## Search over thickness of a film with (001) faces for the target mean nearest-neighbour distance of ZnBi2O6 (P4_2/mnm)

For ZnBi2O6 (P4_2/mnm), we vary the thickness of a film with (001) faces and calculate the mean nearest-neighbour distance with PET-OMat-S in UPET until it meets 2.102 Å, within 0.002 Å. The search is limited to the settings 5, 9.9, 14.9 and 19.9 Å.

A first run at 5 Å returns 2.023 Å.

The opening run at the extreme setting falls short of the target. This leaves settings on one side only, and 14.9 Å comes next, with a result of 2.101 Å.

The result matches the target of 2.102 Å within the tolerance, and the search stops after two runs.